### Searching among crystals of four elements for a chosen mean nearest-neighbour distance

The task is to pick out, from 10 crystals of four elements, one that has a mean nearest-neighbour distance of 2.5535 Å within 0.0300 Å. We calculate the mean nearest-neighbour distance for a single candidate at a time with PET-OMat-S, run in UPET 0.3.1.

For each candidate the mean atomic mass is known in advance, as the following table shows.

```
candidate   structure  mean atomic mass (u)
Cu4AgPdSn2        R3m                 88.24
ZrTi2NbSi4         Pm                 49.03
Y2Ni2BiSb         R3m                104.32
Ba2LaTaO6        C2/m                 69.05
BaFeAgAs2       I-4m2                 90.18
MgZnCd2Se4        I-4                 78.80
Al2In6SbN7         Cm                 60.17
CoNi2RuGe4         Pm                 70.99
ZnBeTeSe          R3m                 70.24
TiTaVC2           R3m                 60.76
```

Earlier work on crystals of four elements shows a trend that helps here, since a higher mean atomic mass tends to come with a larger mean nearest-neighbour distance. Following this trend, we can pick the next candidate more sensibly.

For Al2In6SbN7, the first candidate, the result is 2.1133 Å.

To bring the value up toward the target, we pick a crystal with a higher mean atomic mass, namely BaFeAgAs2 with 90.18 u. It yields 2.7631 Å.

Estimate by straight line: mean atomic mass ≈ 80.50 u. Next MgZnCd2Se4 (78.80 u): 2.5556 Å.

This crystal therefore meets the target of 2.5535 Å within the tolerance, and the search stops after three runs.